# Search for the thickness of a film with (110) faces that gives HgS (zinc blende) a target minimum direct gap

The question is at which thickness of a film with (110) faces the minimum direct gap of HgS (zinc blende) reaches 1.39 eV, within 0.04 eV. Calculations with HSE06 in VASP answer it. Before these calculations, all structures were relaxed with PBEsol. The set of accessible settings is limited to 6.2, 10.4, 14.6 and 18.7 Å.

The search starts at 18.7 Å. The result is 0.98 eV. The first run used a setting at one end of the range. Its result was too low. Only settings on one side now remain. The next run uses 10.4 Å. It gives 1.37 eV. The condition is fulfilled. No further runs are needed.